At which share of Se replaced by Sb does the distance to the site's neighbours of Bi2Se3 (sheet) come to 3.006 Å, within 0.002 Å? This is determined below with PET-OMat-S+D3(BJ) in UPET. The settings considered here are restricted to 0, 4.76, 8.33 and 16.67 %.

The first run, at 0 %, yields 2.862 Å. The first calculation used the setting at one end of the range and gave a value below the target. The search was accordingly restricted to the remaining side, where 4.76 % yielded 3.001 Å. The last step went in the right direction but not far enough, so 8.33 % is tried next. It gives 3.007 Å. With this value, the target of 3.006 Å is met within the tolerance, so the search was ended after three runs. Interpolated between the calculated points, exactly 3.006 Å would be obtained at approximately 7.73 %.